## Setting the biaxial strain in the (100) plane to get the target effective electron mass for Zr2TiGeO8 (Cm)

My goal was an effective electron mass of 1.262 mₑ for Zr2TiGeO8 (Cm), within 0.030 mₑ, by adjusting the biaxial strain in the (100) plane. I did the calculations in SIESTA 5.4.2 at the LDA level. Of all the settings, only 0, +1, +2 and +3 % are open to me for runs.

I started at +1 % and got 1.605 mₑ. Since the value was too high and one run says nothing about the direction, I checked 0 % too and found 1.964 mₑ.

From a linear estimate based on the last two results, the target should lie near +2.0 %. I ran the closest available setting, +2 %, and got 1.401 mₑ. Still not far enough, so I pushed on to +3 %, which gave 1.276 mₑ. That falls within the tolerance, so I did not need further runs. It took four runs in all.